This section follows a search for the pressure that gives C (diamond) a lattice parameter a of 3.5491 Å, within 0.0006 Å, the lattice parameter a being calculated with SCC-DFTB in DFTB+ 25.1. Runs are possible at no settings other than 0, 2, 4 and 6 GPa, so the question can be answered only to within the spacing of this set.

The search opens with a run at 0 GPa, which gives 3.5576 Å. It is known that pressure usually shortens the lattice parameters. With the current value too high, this fixes the side on which the search must continue, and the run with 2 GPa returned 3.5532 Å. A linear estimate from the last two results places the target at about 3.9 GPa, so the next run is made at 4 GPa, the closest setting available, and gives 3.5489 Å. The result falls within the tolerance of the target, and the search is complete after three runs.